## Which of the crystals that contain lead has the target minimum direct gap?

Using rev-vdW-DF2 in VASP 6.6.1, we go through 15 crystals that contain lead one by one, looking for a minimum direct gap of 0.645 eV within 0.090 eV. Before these calculations, all structures were relaxed with PBEsol.

The mean atomic mass of each candidate is known beforehand and is shown below.

```
candidate           mean atomic mass (u)
MgPbO3 (R3c)                        55.9
ZnPbSe2 (R3m)                      107.6
PbTe (rock salt)                   167.4
HfTiPb2O6 (P4mm)                    73.7
K2Hg3Pb2S8 (C2)                     90.1
ScTaPb2O6 (Amm2)                    73.6
ZnPbTe2 (R3m)                      131.9
Cs2Pb2Br5Cl (Fmm2)                 111.5
ZnPbS2 (R3m)                        84.2
Pb6Te3Se2S (P3m1)                  151.3
WPbO4 (I4_1/a)                      75.8
HfTiPb2O6 (Pmm2)                    73.7
HfTiPb2O6 (R3m)                     73.7
Pb2SeS (R-3m)                      131.4
ZrTiPb2O6 (Pmm2)                    64.9
```

Past results for crystals that contain lead point the way: a higher mean atomic mass has mostly come with a smaller minimum direct gap, and the choice follows from that.

To start, we calculate HfTiPb2O6 (Pmm2) and get 2.367 eV.

Being too high, this points towards a higher mean atomic mass. The candidate ZnPbTe2, with a mean atomic mass of 131.9 u, gives 1.438 eV.

The value lies above the target, and PbTe, whose mean atomic mass of 167.4 u is higher, is tried next. The result is 0.687 eV.

That fits the target of 0.645 eV, so this crystal is the answer.